The work function of films with (110) faces and selection of a candidate with the target value

Among 8 films with (110) faces, the one with a work function of 4.629 eV, within 0.030 eV, was sought. The work function was calculated for one candidate at a time at the PBEsol level with GPAW 26.7.0.

Earlier calculations provide the mean nearest-neighbour distance for every candidate. These values are given below.

```
candidate      crystal structure   film  mean nearest-neighbour distance (Å)
Ti2Al3Co(110)               P4mm  4.1 Å                                2.510
GaFe2Co3(110)             P4/mmm  6.0 Å                                2.390
ZrSiGe(110)                 F222  8.9 Å                                2.628
Li2InAg(110)               F-43m  4.6 Å                                2.714
Al2CuRu(110)                Cmme  4.3 Å                                2.480
TiNbRu2(110)              P4/mmm  6.5 Å                                2.623
NbMo(110)              CsCl type  6.8 Å                                2.721
CuSn4(110)                  Ccce  5.5 Å                                2.660
```

Earlier results for films with (110) faces show that those with a larger mean nearest-neighbour distance mostly have a smaller work function. This trend was used to guide the choice of candidates.

1. Initially, CuSn4(110) was calculated, and its work function was found to be 4.349 eV.
2. This result is too low, so a crystal with a smaller mean nearest-neighbour distance was chosen next: TiNbRu2(110), whose mean nearest-neighbour distance is 2.623 Å. It gave 4.609 eV.

Agreement within the tolerance was thereby obtained, and the search among the crystals was ended after two runs.